## TiSi2 (Cmcm): density of states near the Fermi level as a function of thickness of a film with (001) faces

This entry seeks the thickness of a film with (001) faces at which TiSi2 (Cmcm) has a density of states near the Fermi level of 0.46 states/eV per atom. A deviation of 0.02 states/eV per atom is accepted. The runs use PBE in SIESTA 5.4.2. Only the settings 3.6, 5.3, 7.1 and 8.9 Å are available for runs.

At 5.3 Å the result is 0.52 states/eV per atom.

The target is lower. With one run only, the way to go is unclear. The next run is at 8.9 Å. It gives 0.36 states/eV per atom.

The target lies between the results at 5.3 Å and 8.9 Å. The next run is at 7.1 Å, between the two. It gives 0.46 states/eV per atom.

The tolerance is met. The search is complete after three runs.